We are looking among 11 bismuth-doped crystals for one with a substitution energy of 7.28 eV, to within 0.30 eV. Each candidate is calculated separately with r2SCAN in VASP 6.6.1.

Before starting, it helps to have the distance to the site's neighbours of each candidate at hand. These values come from earlier calculations:

| candidate | crystal structure | defect | mean distance to neighbours (Å) |
|---|---|---|---|
| ZrN | NiAs type | Bi-doped, cell of 36 atoms | 2.4846 |
| Si4GeSn2C5 | Pm | Bi-doped, cell of 24 atoms | 2.5619 |
| Nb2AsC | P6_3/mmc | Bi-doped, cell of 32 atoms | 2.8134 |
| Ge2SnTe3 | Cm | Bi-doped, cell of 24 atoms | 3.2059 |
| TaWN2 | Pmm2 | Bi-doped, cell of 24 atoms | 2.4596 |
| In | I4/mmm | Bi-doped, cell of 32 atoms | 3.3984 |
| Hf4TiC2N3 | R3m | Bi-doped, cell of 30 atoms | 2.4440 |
| Zr2Hf2C3N | R-3m | Bi-doped, cell of 32 atoms | 2.4612 |
| MgCdTe2 | P3m1 | Bi-doped, cell of 36 atoms | 2.8681 |
| Al2CdSe4 | I-4 | Bi-doped, cell of 35 atoms | 2.8880 |
| MgGeP2 | I-42d | Bi-doped, cell of 32 atoms | 2.6711 |

Earlier results for bismuth-doped crystals show that those with a larger distance to the site's neighbours mostly have a lower substitution energy. We use this to guide the choice among the candidates.

Our first calculation is for Bi-doped Nb2AsC: 2.55 eV. To bring the value up we choose a smaller distance to the site's neighbours: Bi-doped Hf4TiC2N3 has 2.4440 Å and gives 8.63 eV. A linear estimate from the last two results points to a distance to the site's neighbours of about 2.5260 Å. The closest remaining candidate is Bi-doped Si4GeSn2C5, at 2.5619 Å. It gives 0.88 eV. Drawing a straight line through the last two points, we expect the target near a distance to the site's neighbours of 2.4645 Å. So we take Bi-doped Zr2Hf2C3N (2.4612 Å) and get 7.19 eV. That is within the tolerance, so this is the crystal we were looking for.